The question here is at which biaxial strain in the (001) plane the volume per atom of Na2LiS3 (Amm2) reaches 21.50 Å³, within 0.06 Å³. Calculations with SevenNet-l3i5 in SevenNet are used to answer it. Runs are possible at -2, -1, 0, +1 and +2 % and at no other setting.

A first run at 0 % gives 21.16 Å³. The value so far is too low. Since stretching a crystal usually gives it more volume, the next run moves to +1 %, which gives 21.46 Å³. This meets the target: at +1 %, the value is 21.46 Å³. In total, two runs were needed.